The question is which biaxial strain in the (0001) plane brings the strain normal to the plane of Mg3TeSe2 (P3m1) to 0.9 %, within 0.2 %. It is answered by WC calculations carried out with SIESTA 5.4.2. Runs are available at -1.5, -0.75, +0.75 and +1.5 % and at no intermediate or further settings.

The run at -1.5 % is the first and gives 1.5 %. Because a crystal that is stretched in a plane usually gets thinner across it, a value that is too high indicates which side to search. The next setting was +0.75 %, and the result was -0.8 %. A linear estimate based on the last two runs gives -0.91 %. This is rounded to the nearest available setting, -0.75 %, which gives 0.8 %. Since this is close enough to 0.9 %, the search is complete.